The question: which of 12 crystals of space group C2/m has a volume per atom of 38.86 Å³, within 0.90 Å³? We calculate the volume per atom with r2SCAN+D3(BJ) in the unnamed code, one candidate at a time. The table below gives the mean atomic mass of each candidate, which is known beforehand.

| candidate | mean atomic mass (u) |
|---|---|
| HfSnSeS3 | 78.7 |
| BiSbSe3 | 113.5 |
| Hf3SnSe2S6 | 83.7 |
| Sn2SeS3 | 68.8 |
| As2S3 | 49.2 |
| YAl4N5 | 26.7 |
| Sc4AlGaN6 | 30.0 |
| BiSbTe3 | 142.7 |
| InSe | 96.9 |
| Bi2IBr | 156.2 |
| Pt2Sn3S10 | 71.1 |
| BiSbS3 | 85.4 |

Earlier results give a guide for crystals of space group C2/m: when the mean atomic mass is higher, the volume per atom is mostly larger as well.

The first candidate, Hf3SnSe2S6, comes out at 23.53 Å³.

The value is too low. Going to a higher mean atomic mass, the next candidate is Bi2IBr at 156.2 u, giving 38.45 Å³.

This crystal meets the target, and we stop after two runs.